## Identification of a crystal with the required volume per atom among crystals of space group Cm

The search covers 12 crystals of space group Cm, with a target volume per atom of 35.973 Å³ and a tolerance of 0.800 Å³. Calculations are made with PBE in CP2K, one candidate at a time. The candidates are listed with their known mean atomic mass.

```
candidate	mean atomic mass (u)
Si4Ge5Sn	59.42
Nb3AsP2	69.26
Ti2NiMo3	73.71
Pb6TeSe3S2	139.32
YGa4InN6	47.22
ZnAlRe2Mo2	109.45
AlGaS3	38.58
AlIn4Sb5	109.51
Hg4Te3Se	158.02
Ge2BiSbTe5	123.78
NaLuC4	41.00
Al3In2Sb2N3	59.61
```

Among crystals of space group Cm, a higher mean atomic mass has mostly been found together with a larger volume per atom in earlier calculations, and the search is guided accordingly.

1. First, AlGaS3 is calculated. Its volume per atom is 19.535 Å³.
2. This is too low, so a crystal with a higher mean atomic mass is taken next: AlIn4Sb5, with 109.51 u. It gives 35.529 Å³.

This matches 35.973 Å³ within the tolerance, so the search is concluded with this crystal.